### Biaxial strain in the (001) plane as a control on the mean nearest-neighbour distance of Ba3Ti2SnO9 (Cmmm)

For Ba3Ti2SnO9 (Cmmm), the question is which biaxial strain in the (001) plane yields a mean nearest-neighbour distance of 2.1739 Å within 0.0020 Å. Calculations with rigid-ion Morse, carried out in LAMMPS, provide the answer. Calculations are available only at the following settings: -2, -1, 0, +1 and +2 %.

Starting at 0 %, the result is 2.1626 Å. The current value is too low, and the physics offers a clear guide here: stretching a crystal usually moves its atoms apart. Following this, the search turns to +1 %, where the value is 2.1728 Å. This meets the target of 2.1739 Å within the tolerance, which concludes the search after two runs.